Here we have 14 crystals of space group Pnnm, and we want the one whose Debye temperature is 384.16 K, give or take 20.00 K. The Debye temperature of each candidate gets calculated with PET-MAD-S 1.6 in UPET 0.3.1, one after the other.

Here is the mean atomic mass of each candidate, which is already known:

\begin{tabular}{lr}
\hline
candidate & mean atomic mass (u) \\
\hline
FeSe2 & 71 \\
OsAs2 & 113 \\
Zn2C & 48 \\
FeS2 & 40 \\
Pd2Si & 80 \\
RuP2 & 54 \\
RuAs2 & 84 \\
FeTe2 & 104 \\
RuSe2 & 86 \\
TaMoN2 & 76 \\
OsSe2 & 116 \\
RuBi2 & 173 \\
AlS & 30 \\
ZrMoN2 & 54 \\
\hline
\end{tabular}

Here is what guides the choice: among crystals of space group Pnnm, a higher mean atomic mass mostly goes with a lower Debye temperature, going by earlier results.

First up is TaMoN2, at 574.37 K. That is too high, so a crystal with a higher mean atomic mass comes next: OsSe2, with a mean atomic mass of 116 u. It gives 399.20 K. So the search is over, since this crystal is the one being looked for.